optB88-vdW calculations in VASP are run one candidate at a time to find which of 9 crystals of space group P2/m has a density of states near the Fermi level of 1.320 states/eV per atom, within 0.030 states/eV per atom. Before these calculations, all structures were relaxed with PBEsol.

The mean atomic mass of each candidate is already known and is listed below.

| candidate | mean atomic mass (u) |
|---|---|
| Ti4Si3Ge | 43.54 |
| ZrNb7 | 92.70 |
| CoNi2Cu | 59.97 |
| NiCuSe2S2 | 57.38 |
| CoCuAg2 | 84.55 |
| MnCoNi2 | 57.81 |
| ScVMo2 | 71.95 |
| CoNi2Pd | 70.68 |
| CoNi2Pt | 92.85 |

Guiding the choice here is a trend from earlier results for crystals of space group P2/m, in which a higher mean atomic mass mostly comes with a higher density of states near the Fermi level.

First, CoNi2Pd is calculated, giving 1.377 states/eV per atom.

Too high. Next comes CoNi2Cu, whose mean atomic mass is lower at 59.97 u, and it gives 1.300 states/eV per atom.

That value lies within the tolerance, and the search among crystals ends here after two runs.